### Ionisation energy as a selection criterion for films that contain zinc

Among 10 films that contain zinc, which one has an ionisation energy of 7.383 eV, to within 0.060 eV? Candidates are calculated one after the other with HSE06@PBE in GPAW 26.7.0. All calculations were performed on structures that had been relaxed beforehand with PBE. For all candidates, the band gap has already been calculated. The values are collected below.

| candidate | crystal structure | film | band gap (eV) |
|---|---|---|---|
| Mg2ZnCdO4(010) | Amm2 | 16.0 Å | 2.52 |
| MgZn3O4(010) | Cm | 6.6 Å | 3.47 |
| Mg2ZnTe2S(11-20) | P3m1 | 6.5 Å | 2.84 |
| MgZnSeS(11-20) | P3m1 | 10.1 Å | 3.38 |
| ZnGeP2(110) | I-42d | 5.8 Å | 0.91 |
| ZnBeO2(110) | I-42d | 6.1 Å | 4.35 |
| ZnO(10-10) | wurtzite | 11.4 Å | 2.51 |
| ZnCd2Se3(100) | I-4m2 | 4.3 Å | 2.76 |
| MgZnO2(001) | – | 9 Å, Zn at the surface | 2.92 |
| Na2ZnGeO4(010) | C2/m | 4.5 Å | 2.50 |

Previous calculations on films that contain zinc show a tendency for the ionisation energy to be higher when the band gap is larger. This tendency informs the choice of the next candidate. The first candidate is ZnBeO2(110), whose ionisation energy comes out as 7.666 eV. This is too high, so a crystal with a smaller band gap is chosen next: MgZn3O4(010), with a band gap of 3.47 eV. It gives 7.416 eV. With this result the search is complete after two runs. The crystal matches 7.383 eV within the tolerance.